We look for the strain along [11-20] under uniaxial stress at which SiC (P3m1) has a density of 3.18 g/cm³ (to within 0.01 g/cm³), using PET-OMAD-S in UPET 0.3.1. Runs can be performed at -3, -1.5, 0, +1.5 and +3 %, but not at any intermediate setting.

Starting at -1.5 %, we obtain 3.25 g/cm³. Given that stretching a crystal usually lowers its density, we step from a result that is too high to 0 %. There we find 3.22 g/cm³.

A straight line through the last two runs reaches the target at about +2.0 %. The nearest available setting, +1.5 %, gives 3.18 g/cm³. This is within the tolerance, so the search ends here after three runs.